We wish to know the biaxial strain in the (0001) plane at which the strain normal to the plane of Pt3Pb2TeS (R3m) comes to -1.400 %, give or take 0.100 %. Calculations with PBE, carried out in VASP 6.6.1, will settle the question. We are restricted to the settings -1.5, -0.75, +0.75 and +1.5 %, since runs are possible at these and at no others.

We begin at -1.5 % and obtain 1.514 %. Our value is too high at this stage. Since a crystal that is stretched in a plane usually gets thinner across it, the next setting to try is +0.75 %, and it gives -0.683 %. The straight line through the last pair of points crosses the target at about +1.48 %, so the next run is at +1.5 %, the nearest setting. It yields -1.335 %. That result is close enough to the target of -1.400 %, and the search ends after three runs.